Searching point defects in crystals that contain nitrogen for a given substitution energy

Target: a substitution energy of 3.169 eV, within 0.200 eV. Candidates: 14 point defects in crystals that contain nitrogen. Each is calculated in turn with PBEsol, using VASP 6.6.1. The change in volume per atom of each candidate is known from earlier calculations and listed below.

| candidate | crystal structure | defect | change in volume (%) |
|---|---|---|---|
| Zr3HfCN3 | P3m1 | P-doped, cell of 32 atoms | 2.55 |
| Mg3H3N | Pm-3m | Li-doped, cell of 28 atoms | -0.58 |
| Ga2PN | P3m1 | S-doped, cell of 36 atoms | 0.54 |
| Mg3MoN4 | Pmn2_1 | Ag-doped, cell of 32 atoms | 1.01 |
| Mg3VN3 | Cmcm | C-doped, cell of 28 atoms | 1.50 |
| Sc3GaInN5 | Cm | Zr-doped, cell of 30 atoms | 0.55 |
| GaAlN2 | Cm | In-doped, cell of 36 atoms | 2.29 |
| Cr2N | P-31m | O-doped, cell of 27 atoms | 0.16 |
| InAlN2 | I-42d | Pb-doped, +1.2% biaxial strain in the (001) plane, cell of 32 atoms | 1.13 |
| TiN | rock salt | H-doped, cell of 32 atoms | -0.18 |
| Si3Sn3N8 | P-6 | S-doped, cell of 28 atoms | 6.56 |
| Sc2Al3InN6 | P31m | O-doped, cell of 36 atoms | 0.51 |
| Hf3TiN4 | Pmmm | Zr-doped, cell of 32 atoms | 0.31 |
| YSc2N3 | P-3m1 | Ti-doped, cell of 36 atoms | -2.49 |

Guide: among point defects in crystals that contain nitrogen, earlier results link a larger change in volume per atom with a higher substitution energy in most cases. The search starts with P-doped Zr3HfCN3, which gives 0.922 eV. Too low, so next a crystal with a larger change in volume per atom: S-doped Si3Sn3N8, at 6.56 %. It gives 3.039 eV. This crystal meets the target 3.169 eV, and the search ends.